A target band gap among crystals with the rock-salt structure

Among 9 crystals with the rock-salt structure, the aim is to find one with a band gap of 8.106 eV, within 0.200 eV, calculating one candidate at a time with HSE06@PBE in GPAW 26.7.0. Relaxed structures were taken from a prior step with PBE.

For all candidates, the known mean atomic mass is given in the following table.

```
candidate,mean atomic mass (u)
KF,29.05
KCl,37.27
CaSe,59.52
NaBr,51.45
KBr,59.50
TlI,165.64
KI,83.00
TlCl,119.91
NaF,20.99
```

Among crystals with the rock-salt structure, a higher mean atomic mass has mostly gone with a smaller band gap in earlier results, and the choice of candidates follows this. A first calculation for KCl yields 6.329 eV. Too low a result points to a lower mean atomic mass, and NaF, at 20.99 u, is calculated next, yielding 8.245 eV. Here the tolerance is met, and this crystal is the one that was looked for.